### Selecting from crystals that contain oxygen by their longitudinal speed of sound

The aim is to find, among 9 crystals that contain oxygen, a crystal whose longitudinal speed of sound is 5.31 km/s within 0.09 km/s. We calculate one candidate after another, using PET-OMAD-S in UPET. The table below gives the volume per atom for each candidate, as obtained in earlier calculations.

| candidate | structure | volume per atom (Å³) |
|---|---|---|
| SnO2 | Pa-3 | 11.1 |
| PbZrO3 | cubic perovskite | 14.2 |
| SrWO4 | I4_1/a | 14.4 |
| Al2O3 | C2/m | 9.4 |
| K2TaNbO6 | Fm-3m | 12.7 |
| Li6CrSiO8 | Pm | 10.2 |
| ZrTi3O8 | C222 | 12.0 |
| SiO2 | P4_12_12 | 14.9 |
| SiSn3O8 | Immm | 11.1 |

Earlier results for crystals that contain oxygen show that those with a larger volume per atom mostly have a lower longitudinal speed of sound, and we use this to guide the choice. ZrTi3O8 goes first, with a longitudinal speed of sound of 7.66 km/s. The value is too high. SiO2 has a larger volume per atom, namely 14.9 Å³, so it comes next, giving 5.29 km/s. This crystal meets the target of 5.31 km/s within the tolerance, which ends the search after two runs.